The biaxial strain in the (10-10) plane at which the density of AlGa2InO6 (P-3m1) reaches 5.74 g/cm³, within 0.01 g/cm³, was determined by calculations with PBE in VASP. No runs can be made at settings other than -1.5, -0.75, 0, +0.75 and +1.5 %.

The first run, at 0 %, gave 5.66 g/cm³.

It is known that stretching a crystal usually lowers its density. With the current value too low, the search was therefore moved to −1.5 %, where 5.74 g/cm³ was found. With this result the target of 5.74 g/cm³ is reached within the tolerance, and the search was ended after two runs.